## Locating the wanted band gap among crystals that contain nitrogen

Among 10 crystals that contain nitrogen, the workflow seeks one with a band gap within 0.090 eV of 2.246 eV, calculating the band gap with PBEsol in ABINIT for one candidate at a time. Crystal structures come from a prior relaxation with PBE.

The mean atomic mass of each candidate is already known:

| candidate | mean atomic mass (u) |
|---|---|
| NbCrCN (P3m1) | 43 |
| Si3Ge3N8 (P-6) | 30 |
| YInN2 (P4/mmm) | 58 |
| ScAlInN3 (P2_1/m) | 38 |
| ScGaIn2N4 (P3m1) | 50 |
| AlGaIn2N4 (Cm) | 48 |
| YAl3N4 (P3m1) | 28 |
| GaInN2 (I-42d) | 53 |
| NbWCN (P3m1) | 76 |
| NbMoCN (P3m1) | 54 |

Among crystals that contain nitrogen, earlier results show that a higher mean atomic mass mostly goes with a smaller band gap. This guides the choice of candidates.

Run 1: YInN2, giving 0.000 eV.

To raise the result, YAl3N4 is tried, with a lower mean atomic mass of 28 u. It gives 2.234 eV.

The crystal therefore meets the target 2.246 eV, which completes the search.